Among 11 films that contain silicon, I searched for one with an ionisation energy of 2.519 eV, within 0.200 eV. The calculations used PBE in VASP, one candidate per run.

Earlier calculations give the mean nearest-neighbour distance of each candidate. Here they are:

```
candidate,crystal structure,film,mean nearest-neighbour distance (Å)
HfTiSi2C4(11-20),P3m1,4.9 Å,1.896
ZrSiO4(110),I4_1/amd,9.4 Å,1.730
Cd2Si2As3P(11-20),–,"8 Å, P at the surface",2.375
TiPtSiGe(100),Pmn2_1,3.7 Å,2.429
Na6SiTe(11-20),P-6m2,10.6 Å,3.018
Si3Pb2C5(100),C2,15.0 Å,1.932
LaTaSi2O8(100),I-4m2,10.4 Å,1.740
K2PtSi2(11-20),P-3m1,5.7 Å,2.637
Cd2SiO4(010),Pbam,4.9 Å,1.921
MgSiO3(001),Pnma,9.7 Å,1.825
Si5SnC6(10-10),P31m,4.8 Å,1.829
```

Earlier results tell us something about films that contain silicon. When the mean nearest-neighbour distance is larger, the ionisation energy is mostly lower. I relied on that.

I started with K2PtSi2(11-20), which gives 3.034 eV.

Too high, so I picked Na6SiTe(11-20), whose mean nearest-neighbour distance is larger at 3.018 Å. Its result is 2.536 eV.

So this is the crystal that meets 2.519 eV.